The question here is which of 11 crystals that contain rubidium has a Young's modulus of 25 GPa, within 2 GPa. We calculate the Young's modulus one candidate at a time, with MACE-MPA-0+D3(BJ) in MACE 0.3.16. The table below lists the mean nearest-neighbour distance of each candidate, taken from earlier calculations.

```
candidate,structure,mean nearest-neighbour distance (Å)
Cs3RbAs4O8,Pm,2.074
CsRbO2,Pmmm,2.212
RbScHf2O6,Amm2,2.101
CsRbMnHgF6,P4_2/mmc,2.350
RbZnCl3,P6_3/mmc,2.671
Rb2KNaS6,Cm,2.507
CsRbPb2Cl6,P4/mmm,3.058
RbPbI3,cubic perovskite,3.410
CsRbSnBr6,F-43m,2.902
CsRbPb2Br6,P4/mmm,3.200
CsRbNi2Cl6,P-6m2,2.632
```

Earlier results for crystals that contain rubidium show that those with a larger mean nearest-neighbour distance mostly have a lower Young's modulus. This guides which candidate to try next. We start with RbPbI3, which gives 17 GPa. That is too low, so we move to a crystal with a smaller mean nearest-neighbour distance: CsRbPb2Br6, at 3.200 Å. It gives 21 GPa. A linear estimate from the last two results points to a mean nearest-neighbour distance of roughly 2.990 Å. We take CsRbPb2Cl6, at 3.058 Å the nearest one left, and obtain 25 GPa. Since the value is within the tolerance, this is the crystal the search was meant to find.